The minimum direct gap of Mg2Zn2CdO5 (R3m) is to be brought to 0.63 eV, within 0.01 eV. The required strain along [0001] under uniaxial stress is found by runs with PBEsol, done in Quantum ESPRESSO. Calculations can be carried out at -3, -1.5, 0, +1.5 and +3 %, and at no other settings.

The search is started at +1.5 %. The result is 0.57 eV.
The value is too low. Which way to go cannot be told from one run. A second run at 0 % gives 0.61 eV.
The step went the right way. It fell short, so -1.5 % is taken next. It gives 0.63 eV.
With this, the tolerance is met after three runs. No further runs are made.

For reference, the runs are tabulated below in the sequence in which they were performed.

```
strain (%)  minimum direct gap (eV)
1.5                            0.57
0                              0.61
-1.5                           0.63
```